The task is to find which of 12 crystals of space group Cm that contain oxygen has an effective electron mass of 0.33 mₑ, to within 0.01 mₑ. We work through the candidates one by one. The calculations use PBEsol in VASP. The table below lists the minimum direct gap of each candidate. These values come from earlier calculations.

```json
[
  {"candidate": "MgZn2Be2O5", "minimum direct gap (eV)": 2.293},
  {"candidate": "YAlGa2O6", "minimum direct gap (eV)": 2.972},
  {"candidate": "Ta2BiPS4O4", "minimum direct gap (eV)": 2.297},
  {"candidate": "CaMg2ZnCd2O6", "minimum direct gap (eV)": 1.259},
  {"candidate": "HfIn2SiO7", "minimum direct gap (eV)": 2.724},
  {"candidate": "KPH2SeO3", "minimum direct gap (eV)": 3.927},
  {"candidate": "BaSrSb2O6", "minimum direct gap (eV)": 1.690},
  {"candidate": "Mg2GeSnO6", "minimum direct gap (eV)": 0.566},
  {"candidate": "Ca5CdO6", "minimum direct gap (eV)": 2.411},
  {"candidate": "Na3AgH4O4", "minimum direct gap (eV)": 1.225},
  {"candidate": "Y2AlGaO6", "minimum direct gap (eV)": 3.810},
  {"candidate": "Zn5CdO6", "minimum direct gap (eV)": 0.385}
]
```

The choice was guided by earlier results for crystals of space group Cm that contain oxygen. In that group, those with a larger minimum direct gap mostly have a larger effective electron mass.

Our first candidate is Y2AlGaO6, with a calculated effective electron mass of 0.44 mₑ. The result is above the target. The next candidate should have a smaller minimum direct gap. We choose YAlGa2O6, at 2.972 eV. It gives 0.32 mₑ. It meets the target within the tolerance. The search needed two runs to find this crystal.